At what biaxial strain in the (001) plane does the density of Fe5CoNi4 (P2/m) come to 8.885 g/cm³? A result within 0.010 g/cm³ is accepted, and each run is made with PBEsol in the unnamed plane-wave code. It is assumed that runs are possible at -0.5, 0, +0.5 and +1 % and at no other settings.

A first run is made at 0 %, and a value of 8.859 g/cm³ is obtained.

It is known that stretching a crystal usually lowers its density. With the current value too low, the setting is therefore moved to -0.5 %, and 8.924 g/cm³ is obtained. Between -0.5 % and 0 %, which are neighbours among the available settings, the result passes through 8.885 g/cm³. Neither value is within the tolerance, however. The setting 0 % comes closest, giving 8.859 g/cm³. If a straight line is drawn between the two results, the target is met at about -0.20 %.